The aim was to find the biaxial strain in the (0001) plane at which Ca3Ag3SbAsP (P-6) has a strain normal to the plane of −0.419 %, to within 0.080 %, using PBEsol calculations in VASP 6.6.1. Calculations are available only at -1, -0.5, +0.5 and +1 %, so the answer is limited to these settings.

A first calculation at −1 % yields 0.796 %.

So far the result is too high. Because a crystal that is stretched in a plane usually gets thinner across it, the search continued with +0.5 % and obtained −0.392 %. This is within the tolerance, which ends the search after two runs.